We look among 8 crystals of space group P6_3 that contain oxygen for one with an effective hole mass of 2.1 mₑ, within 0.1 mₑ. The candidates are calculated one after the other with PBEsol, using VASP.

For each candidate, the minimum direct gap is already known from previous calculations. These values are collected below.

| candidate | minimum direct gap (eV) |
|---|---|
| KScSiO4 | 4.35 |
| KGaSiO4 | 4.07 |
| LuH3O3 | 3.78 |
| SiCO4 | 6.21 |
| GeSnO4 | 2.54 |
| SnSiO4 | 3.11 |
| SiGeO4 | 4.41 |
| AgIO3 | 2.04 |

Since earlier results for crystals of space group P6_3 that contain oxygen show the effective hole mass mostly to be smaller when the minimum direct gap is larger, the candidates are chosen with this in mind. The first candidate is KScSiO4, whose effective hole mass comes out as 2.7 mₑ. As the result lies above the target, the next choice is SiCO4, with a larger minimum direct gap of 6.21 eV. It gives 1.6 mₑ. As the result lies below the target, the next choice is SiGeO4, with a smaller minimum direct gap of 4.41 eV. It gives 2.1 mₑ. Since this agrees with 2.1 mₑ, the crystal sought has been found, after three runs.